The aim is to find the biaxial strain in the (001) plane at which the mean nearest-neighbour distance of ZnTe (zinc blende) equals 2.6363 Å, within a tolerance of 0.0008 Å. The calculations use Stillinger-Weber in LAMMPS 22 Jul 2025. The set of settings at which calculations were possible is limited to -1.5, -1, -0.5 and 0 %.

The first calculation, at 0 %, gives 2.6418 Å.
Given that the present result is too high, and given that stretching a crystal usually moves its atoms apart, the appropriate next setting is −1 %. It gives 2.6341 Å.
A straight line through the last two results reaches the target at about −0.71 %. The nearest available setting is −0.5 %, which gives 2.6379 Å.
Between the adjacent settings −1 % and −0.5 % the result passes the target of 2.6363 Å, but neither lies within the tolerance. The nearest result is that of −0.5 %, namely 2.6379 Å. By linear interpolation, the target would be reached at about −0.71 %.